Finding the biaxial strain in the (0001) plane that gives LiIO3 (P6_3) the wanted band gap

Let's find which biaxial strain in the (0001) plane brings the band gap of LiIO3 (P6_3) to 2.60 eV, within 0.02 eV. The calculations use PW91 in SIESTA. We can only run the calculation at a fixed set of settings, namely -2, -1, 0, +1 and +2 %.

We start at 0 % and get 2.52 eV.

The result is too low. To find out which direction helps, we make a second run at +1 %, which comes out at 2.61 eV.

That is within the tolerance, so the search ends here, after two runs.